Sought: the pressure that gives Os (hcp) a Young's modulus of 706 GPa ± 2 GPa. Method: PBEsol. Program: Quantum ESPRESSO 7.5. Calculations are available only at 0, 1.5, 3 and 6 GPa.

The first run, at 0 GPa, gives 699 GPa. Run 1 was placed at a boundary setting and returned a value below the target. All remaining candidates lie on one side of it. The next run, at 1.5 GPa, returned 707 GPa. The deviation from the target 706 GPa is within the tolerance, so the search stops here.